Which of 11 crystals that contain indium has a volume per atom of 31.95 Å³, within 0.70 Å³? We calculate the volume per atom for one candidate at a time. Each run uses PBEsol in GPAW 26.7.0. The table below lists the candidates with their known mean atomic mass.

```
candidate	structure	mean atomic mass (u)
AlInBi2	P3m1	139.94
AlIn3As4	Cm	83.89
In4Sb3P	Pmm2	106.94
YInMoSnS8	I-4m2	56.24
ZnIn2S4	I-42m	60.47
Ga5InAs6	Cm	76.08
InCuAuBi	P3m1	146.08
In3AsP2	I-4m2	80.22
MnCr3GaIn	P4mm	65.91
AlIn3N4	P3m1	53.43
ScInN2	P-4m2	46.95
```

Among crystals that contain indium, a higher mean atomic mass mostly goes with a larger volume per atom. This is known from earlier results. It guides the choice of candidates.

The first candidate is ScInN2. Its volume per atom comes out as 14.76 Å³. This is too low. So we pick a crystal with a higher mean atomic mass: AlInBi2, with 139.94 u. It gives 34.74 Å³. The result is above the target. The next candidate should have a lower mean atomic mass. We take In4Sb3P, whose mean atomic mass is 106.94 u. It gives 31.80 Å³. The tolerance is met. We have found the crystal we were looking for.